To find the biaxial strain in the (0001) plane that brings the in-plane stress of Pt2Si3 (P6_3/mmc) to −5.6 GPa (within 0.5 GPa), a series of PBE calculations was run in VASP 6.6.1. Runs are available only at -1.6, -0.8, +0.8 and +1.6 %.

Run 1 was made at +1.6 % and gave 4.8 GPa. Current result: too high. It is known that more stretching needs more tensile stress. That points to +0.8 %, which gives 2.5 GPa. A straight line through the last two runs reaches the target at about −2.02 %. The nearest available setting is −1.6 %, which gives −5.3 GPa. Since this is within tolerance, the search ends after three runs.